At which strain along [100] under uniaxial stress does the density of TaV2W3 (Cmmm) come to 14.774 g/cm³, within 0.007 g/cm³? We answer this with PET-OMat-S calculations in UPET. Runs are possible only at -1.5, -0.75, 0, +0.75 and +1.5 %.

Starting at 0 % gives 14.808 g/cm³.
So far the result is too high, and stretching a crystal usually lowers its density. The search therefore moves to +0.75 %, giving 14.774 g/cm³.
The target, 14.774 g/cm³, is met within tolerance. Search complete.